### Adjusting the share of S replaced by Se to reach a set lattice parameter b in Sb2S3 (single layer)

To establish the share of S replaced by Se that gives Sb2S3 (single layer) a lattice parameter b of 13.9039 Å (tolerance 0.0070 Å), a series of PBEsol calculations was performed with GPAW. Runs are available at 0, 16.7, 50, 83.3 and 100 % and at no other settings.

An initial calculation at 83.3 % returned 14.0579 Å. As this exceeds the target and the direction of change was not yet known, we performed a further calculation at 50 %, which yielded 13.9933 Å. A linear estimate based on the last two runs places the target near 4 %. We therefore calculated at 0 %, the closest available setting, and obtained 13.8835 Å. From a linear estimate through the last two runs, the target should be reached at roughly 9 %. At 16.7 %, the closest accessible setting, the value was 13.9022 Å. The result is within the tolerance, and no further runs were needed. In total the search took four runs.